Tuning the volume per atom of Si3Ge (P-4m2) by biaxial strain in the (100) plane

The aim is to find the biaxial strain in the (100) plane at which the volume per atom of Si3Ge (P-4m2) reaches 20.677 Å³, within 0.090 Å³. This is determined with MACE-MPA-0 calculations in MACE. Runs are available at -3, -1.5, 0, +1.5 and +3 % and at no intermediate or further settings.

The run at 0 % is the first and gives 21.068 Å³. So far the result is too high. From physics, stretching a crystal usually gives it more volume. Accordingly, -1.5 % was run next, and it gave 20.634 Å³. The result is within the tolerance, which ends the search. In total, two runs were needed.